Using G0W0@PBE in VASP, I looked for the biaxial strain in the (10-10) plane at which the band gap of Al3Sb2As (P3m1) equals 1.089 eV to within 0.010 eV. The geometries were relaxed beforehand, using PBEsol. The settings available to me were limited to -3, -2, -1 and 0 %.

I started at 0 % and got 1.129 eV.

At the edge of the available range, the first setting gives a value above the target. The search is thus restricted to one side. Setting -1 % is tried next and yields 1.093 eV. This falls within the tolerance, and I stopped there.